The aim is to find the thickness of a film with (001) faces at which the electron affinity of Na3SbSe4 (I-43m) reaches 4.35 eV, within 0.01 eV. Calculations with PBEsol in the unnamed plane-wave code are used to answer this. Only the settings 7.4, 11.1, 14.8 and 18.5 Å were available for the runs.

A first calculation at 14.8 Å returns 4.54 eV. The result exceeds the target, and one run is not enough to tell which way to go. At 18.5 Å, the second run yields 4.59 eV.

The direction of the last step was wrong. Going to 11.1 Å, on the other side, gives 4.49 eV. The direction was correct, but the step fell short. Continuing to 7.4 Å gives 4.35 eV. This meets the target of 4.35 eV within the tolerance, so the search stops after four runs.

The runs discussed above are summarized below, listed in the sequence in which they were made.

```
thickness (Å)  electron affinity (eV)
14.8                             4.54
18.5                             4.59
11.1                             4.49
7.4                              4.35
```